Selection of a crystal with a target maximum zone-centre phonon frequency without LO shift from elemental crystals

From a set of 8 elemental crystals, a crystal with a maximum zone-centre phonon frequency without LO shift of 530.8 cm⁻¹, allowing a deviation of 20.0 cm⁻¹, is to be found. Each candidate is calculated individually in VASP 6.6.1 at the rSCAN level.

The mean nearest-neighbour distance of each candidate, known from earlier calculations, is listed below.

```
candidate  structure  mean nearest-neighbour distance (Å)
Mg               hcp                               3.1623
Si           diamond                               2.3535
Te            P3_121                               2.8357
Pb               hcp                               3.4753
S             P3_121                               2.0591
Ge           diamond                               2.4628
Sn           diamond                               2.8458
Cd               hcp                               2.9936
```

The choice of candidates is guided by earlier results for elemental crystals, in which a larger mean nearest-neighbour distance mostly goes with a lower maximum zone-centre phonon frequency without LO shift.

The calculation of Mg is carried out first and gives 254.3 cm⁻¹. A smaller mean nearest-neighbour distance is sought in the next candidate because the last result lies below the target. This leads to Si, with 2.3535 Å, which gives 518.0 cm⁻¹. The target is thereby met within the tolerance, and this crystal is taken as the one looked for.